## Finding the pressure that gives SiO2 (P6_322) a chosen lattice parameter a

I want to find the pressure at which SiO2 (P6_322) has a lattice parameter a of 4.88 Å, within 0.02 Å. For this I use PBE in VASP 6.6.1. Keep in mind that the only settings I am able to compute are 0, 2, 4, 6 and 8 GPa.

At 0 GPa I obtain 5.11 Å. So far the result is too high, and I know that pressure usually shortens the lattice parameters. That points me to 2 GPa. It gives 4.98 Å.

From a straight line through the two latest points I estimate about 3.5 GPa. So I run at 4 GPa, the nearest setting available, and find 4.88 Å. That meets the target 4.88 Å within the tolerance, and I stop.